For CaMg2CdSe4 (Cm) we set out to find the biaxial strain in the (001) plane at which its minimum direct gap reaches 3.63 eV, within 0.02 eV, by calculation with GLLB-SC in GPAW. Before these calculations, the crystal structures had been relaxed with r2SCAN. The calculations could only be carried out at 0, +1, +2 and +3 %, so the answer has to be read from these settings.

The first run, at 0 %, gave 3.72 eV. Since the first result was too high and had come from a setting at the edge of the range, every remaining candidate lay on a single side of it. The search moved to +1 %, and this run gave 3.64 eV. The target of 3.63 eV is therefore met at +1 %, where the value is 3.64 eV, and two runs were needed to get there.